### Setting the mean nearest-neighbour distance of LaCuSeO (P4/nmm) by varying the biaxial strain in the (110) plane

We look for the biaxial strain in the (110) plane that brings the mean nearest-neighbour distance of LaCuSeO (P4/nmm) to 2.461 Å, allowing a tolerance of 0.001 Å. The calculations use PBE in Quantum ESPRESSO. Calculations are available only at -2, -1, 0, +1 and +2 %, so the answer has to be one of these settings.

The first run, at −2 %, gives 2.445 Å. The value so far is too low. Since stretching a crystal usually moves its atoms apart, the next setting to try is −1 %, which gives 2.450 Å. A straight line through the last two runs reaches the target at about +1.2 %. The nearest available setting is +1 %, which gives 2.461 Å. That is close enough to 2.461 Å, and the search stops after three runs.